### Screening crystals that contain aluminium for a set value of band gap

Candidates from a set of 11 crystals that contain aluminium are calculated in turn, with PBEsol in SIESTA 5.4.2, until one has a band gap within 0.1 eV of 3.1 eV.

The mean nearest-neighbour distance of each candidate is known from earlier calculations and is listed below.

| candidate | structure | mean nearest-neighbour distance (Å) |
|---|---|---|
| Al3InO6 | C2/m | 1.85 |
| Al2InAs2P | Imm2 | 2.46 |
| Al6As5P | P3m1 | 2.45 |
| Ti2AlAg | P3m1 | 2.76 |
| Al3Mo | I4/mmm | 2.68 |
| Al3Co2CuW2 | Pmmm | 2.55 |
| ScAl2InO6 | Imm2 | 1.93 |
| Sc2AlInN4 | Cm | 2.16 |
| AlIn2AsP2 | I-4m2 | 2.50 |
| YScAl2O6 | Imm2 | 1.94 |
| AlP | wurtzite | 2.38 |

Previous results for crystals that contain aluminium relate the two properties. Those with a larger mean nearest-neighbour distance mostly have a smaller band gap, and this directs the choice.

The calculation for Al6As5P, the first candidate, yields 1.3 eV.

Since the value is too low, the search moves to a smaller mean nearest-neighbour distance. ScAl2InO6, with 1.93 Å, gives 2.3 eV.

The result falls short of the target. The next candidate should have a smaller mean nearest-neighbour distance, and Al3InO6, at 1.85 Å, is chosen. It yields 3.1 eV.

The target was 3.1 eV. This crystal meets it within the tolerance, so the search stops here.